I looked for the pressure at which MnBrN (P-6m2) has a lattice parameter a of 3.5036 Å, allowing 0.0030 Å either way, and used rVV10 in VASP 6.6.1 for every run. The available settings are 0, 1, 2, 3 and 4 GPa. No runs are possible between or beyond these values.

The first run, at 0 GPa, gave 3.5405 Å. The value so far is too high. Since pressure usually shortens the lattice parameters, I moved to 2 GPa, which gave 3.5049 Å. Since this lies within the tolerance, no further runs were needed. The search took two runs in total.